A search among crystals of space group C2 for a given effective hole mass

Which of 15 crystals of space group C2 has an effective hole mass of 0.94 mₑ, within 0.09 mₑ? The effective hole mass is calculated with PBE in VASP, one candidate at a time. The table lists the band gap of the candidates, as obtained in earlier calculations.

\begin{tabular}{lr}
\hline
candidate & band gap (eV) \\
\hline
Ge3Sn3N8 & 0.37 \\
Si3Ge2O10 & 4.40 \\
Al3GaIn2Sb6 & 0.32 \\
Al5In3As2P6 & 1.60 \\
K6TaNbS16 & 0.68 \\
Al6Sb2AsP3 & 0.82 \\
Al2AsP & 1.43 \\
Al2Ga3Sb5 & 0.33 \\
RbKBi2O4 & 2.03 \\
SiGe2SnS8 & 1.62 \\
MgZn2Cd3Hg2Te8 & 0.48 \\
Ga6AsP5 & 1.32 \\
V2ZnO6 & 2.44 \\
MgZn3Si2Sn2N8 & 1.38 \\
GaInTeS & 0.66 \\
\hline
\end{tabular}

Earlier results for crystals of space group C2 show that a larger band gap mostly comes with a larger effective hole mass. This trend guides the choice of candidates. For Al6Sb2AsP3, the first candidate, the effective hole mass comes out as 0.28 mₑ. With the result too low, the search turns to a larger band gap. SiGe2SnS8, with 1.62 eV, gives 0.91 mₑ. The search ends here, since this crystal meets the target within the tolerance.